Search over share of In replaced by Al for a given lattice parameter a of InSe (rock salt)

The question addressed here is at which share of In replaced by Al the lattice parameter a of InSe (rock salt) comes to 5.79 Å, allowing a deviation of 0.02 Å. Calculations with r2SCAN+SOC, run in the unnamed code, are used to answer it. Because runs are possible only at 0, 25, 50, 75 and 100 %, any setting outside this list lies beyond what the data set can address.

At 0 %, the starting point, the calculation yields 5.87 Å. The search began at one end of the settings, where the result turned out too high. Only one direction was left open after that, and the following run, at 50 %, gave 5.68 Å. From a straight line through the previous two points, the target should lie at about 21 %. The run at 25 %, the closest setting available, returns 5.78 Å. That result lies close enough to the target of 5.79 Å, and no further runs were needed.